Using r2SCAN in the unnamed plane-wave code, we went through 12 crystals that contain gallium one candidate at a time, looking for one with a minimum optical phonon frequency of 73.7 cm⁻¹, within 3.0 cm⁻¹.

We start from the volume per atom values of the candidates, which earlier calculations have already provided.

| candidate | volume per atom (Å³) |
|---|---|
| Al3GaSb4 (R3m) | 29.3 |
| Zn2GaIn3O8 (R-3m) | 12.1 |
| GaCuHg2Se4 (I-4) | 25.4 |
| GaIn5SbP5 (Pmm2) | 26.2 |
| Ga2S3 (Cc) | 22.0 |
| Ga3SbAs2 (I-4m2) | 24.7 |
| Al2GaInP4 (P-4m2) | 21.7 |
| AlGaBi2 (P-4m2) | 32.2 |
| GaIn2N3 (Imm2) | 14.1 |
| GaIn3Te4 (Cmmm) | 29.1 |
| Ga2Au (antifluorite) | 19.0 |
| GaIn2Cu3O6 (C2/m) | 12.7 |

In earlier results for crystals that contain gallium, candidates with a larger volume per atom mostly had a lower minimum optical phonon frequency, so we let the volume per atom steer the search. The first candidate is AlGaBi2, with a minimum optical phonon frequency of 40.3 cm⁻¹. This is too low, so we turn to a crystal with a smaller volume per atom: GaCuHg2Se4, whose volume per atom is 25.4 Å³. It gives 28.7 cm⁻¹. GaCuHg2Se4 does not follow the rule of thumb: its result lies further from the target, so the volume per atom is not the whole story. The search continues. To bring the result up, we pick a crystal with a smaller volume per atom, namely GaIn2N3 (14.1 Å³), and obtain 108.0 cm⁻¹. From a linear estimate based on the last two results, the target corresponds to a volume per atom near 19.0 Å³. The closest remaining candidate is Ga2Au (19.0 Å³), which yields 137.6 cm⁻¹. The rule of thumb fails for Ga2Au, whose result moved away from the target. The volume per atom is clearly not all that counts, but we keep going. Since the value is too high, the next candidate should have a larger volume per atom. We chose Ga3SbAs2, with 24.7 Å³, and found 62.8 cm⁻¹. A linear estimate from the two latest results points to a volume per atom around 23.9 Å³, and Ga2S3 (22.0 Å³) is the nearest candidate still left. It gives 73.9 cm⁻¹. That result lies within the tolerance, which makes this crystal the one sought. The search took six runs in total.